Finding the biaxial strain in the (111) plane that gives ZnS (zinc blende) a chosen maximum zone-centre phonon frequency without LO shift

The aim here is to find the biaxial strain in the (111) plane at which the maximum zone-centre phonon frequency without LO shift of ZnS (zinc blende) reaches 276.4 cm⁻¹, to within 1.0 cm⁻¹. This was done with calculations using PBE in VASP. Only a fixed set of settings was available for the calculations, namely -2, -1, 0, +1 and +2 %, so the answer has to be one of these.

Starting at 0 % gives a value of 261.1 cm⁻¹. As the value is too low and the right direction is not yet known, the next run was at -2 %. It gives 276.7 cm⁻¹. This is close enough to 276.4 cm⁻¹ to meet the tolerance, and so the search ended.